### Searching crystals that contain copper for a wanted bulk modulus

Among 14 crystals that contain copper, we look for one whose bulk modulus comes to 136.6 GPa, with a tolerance of 5.0 GPa. We compute the bulk modulus candidate by candidate, using PET-OMat-S in UPET 0.3.1. The following table shows the formation energy of the candidates, which earlier calculations provide.

```
candidate,structure,formation energy (eV/atom)
In4CuAu,P4/mmm,-0.1372
Al4Co2CuRu,I4/mmm,-0.5394
CoCuW2,P4/mmm,0.2225
Al3Cu2Rh,P4/mmm,-0.4970
FeCuSi4,R-3m,-0.1188
Rb4CuAsBr3,P-6m2,-1.1693
CoCu2,C2/m,0.1209
CoCu3,Cmmm,0.1216
NiCu3,Cu3Au type,0.0087
Cu3Ag2BrCl4,R3m,-0.5010
Cu2AgSn,Ama2,0.0464
MgCuSe2,R3m,-0.6033
Co5Ni2Cu,P3m1,0.0207
Al2Cu2Pt,C2/m,-0.5105
```

For crystals that contain copper, earlier results link a higher formation energy to a higher bulk modulus in most cases, and this guides the choice.

The search opens with Cu3Ag2BrCl4, which gives 39.5 GPa. The value falls short of the target. We therefore try CoCu2, which has a higher formation energy of 0.1209 eV/atom, and obtain 156.5 GPa. We fit a straight line to the last two results and obtain a formation energy of about 0.0151 eV/atom for the target. The closest remaining candidate, Co5Ni2Cu with 0.0207 eV/atom, gives 172.2 GPa. The result for Co5Ni2Cu moves away from the target, against the rule of thumb, so the formation energy is not all that counts. We continue the search. To bring the result down, we look for a crystal with a lower formation energy. In4CuAu, at −0.1372 eV/atom, gives 53.3 GPa. The last two results suggest, by a straight line, a formation energy of about −0.0266 eV/atom for the target. Among the candidates left, NiCu3 (0.0087 eV/atom) is nearest, and its result is 157.3 GPa. This is above the target, so we pick a crystal with a lower formation energy next: FeCuSi4, with a formation energy of −0.1188 eV/atom. It gives 134.8 GPa. The search stops here, after six runs, because this crystal meets the target closely enough.